### Setting the Fermi velocity of TiPd (Pmma) by adjusting the strain along [010] under uniaxial stress

I ask at which strain along [010] under uniaxial stress the Fermi velocity of TiPd (Pmma) reaches 2.55 ×10⁵ m/s, within 0.02 ×10⁵ m/s, and answer this with revPBE calculations in FLEUR MaX-R8.1. The geometries come from an earlier relaxation with PBE, not from the method used for the properties. For this question I was limited to 0, +1.5, +3 and +4.5 %.

A first calculation at +1.5 % results in 2.73 ×10⁵ m/s. The value so far exceeds the target. To find the right direction, I make a second run at +3 % and find 2.62 ×10⁵ m/s. Drawing a straight line through the two most recent results, I place the target at about +4.0 %. The calculation at +4.5 %, the closest setting available, yields 2.54 ×10⁵ m/s. The result agrees with 2.55 ×10⁵ m/s within the tolerance, which concluded the search. In total I made three runs.